Using LDA in SIESTA, we determined the biaxial strain in the (110) plane required for the mean nearest-neighbour distance of GaN (zinc blende) to equal 1.9493 Å within 0.0010 Å. Runs are available at -1.2, 0, +1.2 and +2.4 % and at no other settings.

The first calculation, at +1.2 %, gave 1.9424 Å. It is known that stretching a crystal usually moves its atoms apart. With the current value too low, the search moved to +2.4 %, where the result was 1.9491 Å. With this value inside the tolerance, the search was concluded.